The target is an elastic constant C12 of 91.16 GPa, within 3.00 GPa. The candidates are 12 crystals of space group P3m1. They are calculated one after the other with PBE in CP2K.

Earlier calculations give the volume per atom for each candidate. The values are listed below.

| candidate | volume per atom (Å³) |
|---|---|
| Al2InSbP2 | 25.7 |
| BSbP2 | 20.1 |
| GaIn2Sb2N | 27.3 |
| GaB2PN2 | 10.0 |
| Al2AsP | 22.2 |
| LiAlS2 | 20.2 |
| YGaN2 | 15.2 |
| HfSiC2 | 13.1 |
| CdHg2Te3 | 37.2 |
| CdHgSeS | 28.6 |
| InAlSb2 | 33.4 |
| CdPbSe2 | 35.0 |

Earlier results for crystals of space group P3m1 show that a larger volume per atom mostly goes with a lower elastic constant C12. This guides the choice among these candidates.

CdPbSe2 is calculated first and gives 25.15 GPa.

This is too low. The next candidate should have a smaller volume per atom. LiAlS2, at 20.2 Å³, gives 36.68 GPa.

Below target. We move to a smaller volume per atom and calculate GaB2PN2, at 10.0 Å³. This gives 163.85 GPa.

By a linear estimate, the target corresponds to a volume per atom of about 15.8 Å³. Among those left, YGaN2 (15.2 Å³) is closest. The calculation gives 83.92 GPa.

A linear estimate from the last two results points to a volume per atom of about 14.7 Å³. The closest candidate left is HfSiC2, with 13.1 Å³. Its result is 92.92 GPa.

This crystal is the one we were looking for. The search ends after five runs.